The task is to find the biaxial strain in the (11-20) plane that brings the mean nearest-neighbour distance of ZnS (wurtzite) to 2.3306 Å, within 0.0020 Å. Each run is a PBE+D3 calculation in SIESTA. Only the settings -3.6, -2.4, -1.2 and 0 % are open to us.

The search starts at 0 %, which gives 2.3452 Å. So far the value is too high. We know that stretching a crystal usually moves its atoms apart. The search therefore moves to -1.2 %. The result is 2.3309 Å. The target was 2.3306 Å. This result lies within the tolerance, so we stop after two runs.